The question here is at which biaxial strain in the (001) plane the minimum direct gap of MgF2 (rutile) reaches 11.405 eV, within 0.010 eV. I answered it with G0W0@PBE calculations in ABINIT. The structures used here come from an earlier relaxation with PBEsol. Results can be computed for -3.6, -2.4, -1.2 and 0 %, but not for any other setting.

The first calculation is at −3.6 %. The result is 11.637 eV.

A value above the target at the end of the range leaves only one direction open. The run with −1.2 % comes next and gives 11.488 eV.

A straight line through the last two runs reaches the target at about +0.1 %. The nearest available setting is 0 %. It gives 11.404 eV.

This is within the tolerance. The search is complete.